Choosing from films with (10-10) faces on the basis of surface energy

Candidates are drawn from 15 films with (10-10) faces, and for each in turn the surface energy is calculated with PBE in VASP. The aim is a value of 0.8 J/m², within 0.1 J/m². Earlier calculations give the mean nearest-neighbour distance of every candidate, as set out in the following table.

```
candidate           crystal structure    film  mean nearest-neighbour distance (Å)
Al3Ga2InSb6(10-10)               P31m   6.7 Å                                 2.69
CaAgP(10-10)                    P-62m   6.1 Å                                 2.69
SiSnC2(10-10)                  P6_3mc   5.8 Å                                 1.89
BN(10-10)                    wurtzite   8.9 Å                                 1.50
ZnS(10-10)                   wurtzite   6.7 Å                                 2.27
MnCrSe2(10-10)                  P-3m1   9.9 Å                                 2.61
TiMoN2(10-10)                   P-3m1   9.9 Å                                 2.09
AlCo2Si2(10-10)                 P-3m1  10.2 Å                                 2.28
Al(10-10)                    P6_3/mmc   7.4 Å                                 2.84
Al2Si(10-10)                CdI2 type  22.2 Å                                 2.71
Na2LiSn(10-10)               P6_3/mmc  13.0 Å                                 2.94
HfSi(10-10)                 NiAs type   9.7 Å                                 2.67
TiVC2(10-10)                     R-3m   5.2 Å                                 1.93
ZrHfC2(10-10)                    R-3m   5.7 Å                                 2.14
MnCdTe2(10-10)                  P-3m1   3.7 Å                                 2.87
```

Earlier results for films with (10-10) faces show that those with a larger mean nearest-neighbour distance mostly have a lower surface energy. This guides the choice of candidate.

The search begins with SiSnC2(10-10), which gives 1.5 J/m².

With the result above the target, ZrHfC2(10-10) follows, having a mean nearest-neighbour distance of 2.14 Å, which is larger. Its result is 3.7 J/m².

Against expectation, the result for ZrHfC2(10-10) is further off, and the mean nearest-neighbour distance alone cannot be relied upon. With the result above the target, Na2LiSn(10-10) follows, having a mean nearest-neighbour distance of 2.94 Å, which is larger. Its result is 0.5 J/m².

From the last two results, a linear estimate suggests a mean nearest-neighbour distance of about 2.86 Å. The remaining candidate nearest to this is MnCdTe2(10-10) (2.87 Å), giving 0.3 J/m².

Contrary to the rule of thumb, MnCdTe2(10-10) lies further from the target, which shows that the mean nearest-neighbour distance is not all that counts. With the result below the target, HfSi(10-10) follows, having a mean nearest-neighbour distance of 2.67 Å, which is smaller. Its result is 1.4 J/m².

Linear estimation from the last two results points to a mean nearest-neighbour distance near 2.78 Å. Al(10-10), whose mean nearest-neighbour distance is 2.84 Å, is the closest left, and it gives 0.8 J/m².

This crystal meets the target within the tolerance and is the one sought, found after six runs.